### Maximum zone-centre phonon frequency without LO shift of Al2AsP (P3m1) and the biaxial strain in the (0001) plane required for a given value

Calculations with PBE in VASP 6.6.1 are carried out at several values of the biaxial strain in the (0001) plane until the maximum zone-centre phonon frequency without LO shift of Al2AsP (P3m1) lies within 0.60 cm⁻¹ of 398.91 cm⁻¹. Runs can be performed only at 0, +1.2, +2.4 and +3.6 %.

At 0 %, the starting point, the result is 403.80 cm⁻¹.

At the extreme setting used first, the value was too high. This leaves only the settings on one side to be tried. The run at +2.4 % gives 395.54 cm⁻¹.

A linear estimate from the last two results places the target near +1.4 %. The closest setting that can be used is +1.2 %, which yields 399.32 cm⁻¹.

The result meets the target within the tolerance, and the search stops here, after three runs.